### Tuning the band gap of ZnGa2O4 (spinel) by share of Ga replaced by Sc

Using PBEsol in SIESTA 5.4.2, we search for the share of Ga replaced by Sc at which ZnGa2O4 (spinel) has a band gap of 2.38 eV, to within 0.03 eV. Structural relaxation had been carried out with PBE before the present calculations. Calculations are available only at 0, 25, 50, 75 and 100 %.

The first run, at 50 %, gives 2.52 eV. The value is too high. One run cannot indicate the direction, so we add a second run at 100 %, which gives 3.00 eV. Drawing a straight line through the last two results gives about 35 % for the target. At 25 %, the nearest setting available, the result is 2.38 eV. This value falls within the tolerance, and no further runs are needed.